The aim was to identify which of 13 crystals of three elements had a mean nearest-neighbour distance of 2.6597 Å within 0.0300 Å. Candidates were calculated one after the other with r2SCAN in VASP.

Each candidate is listed below together with its known mean atomic mass.

| candidate | mean atomic mass (u) |
|---|---|
| ZrHfO (P2/m) | 95.2 |
| Li2MgSb (P6_3/mmc) | 40.0 |
| LaGaAu (P6_3/mmc) | 135.2 |
| Na2Ti3Cl8 (R3m) | 36.4 |
| Na2VO3 (Cmc2_1) | 24.2 |
| Ga4AsN3 (P3m1) | 49.5 |
| TlCuO (P4_322) | 94.6 |
| CsPb4As3 (P4/mmm) | 148.3 |
| TaNbSe5 (Pmm2) | 95.5 |
| Zn3Pt3Sn2 (Pmm2) | 127.3 |
| Cr3Mo3Sn2 (R32) | 85.2 |
| La2InNi2 (P4/mbm) | 102.0 |
| CdHg2Se3 (Cmc2_1) | 125.1 |

Earlier results for crystals of three elements showed that those with a higher mean atomic mass mostly had a larger mean nearest-neighbour distance. This trend guided the choice of candidates.

For ZrHfO, calculated first, the mean nearest-neighbour distance came out as 2.3081 Å. To raise the result, we selected LaGaAu, whose mean atomic mass of 135.2 u was higher, and obtained 2.8680 Å. A linear estimate from the last two results indicated a mean atomic mass of about 120.3 u. The nearest remaining candidate, CdHg2Se3 (125.1 u), yielded 2.6660 Å. This crystal was accordingly the one sought, and no further candidates were examined after three runs.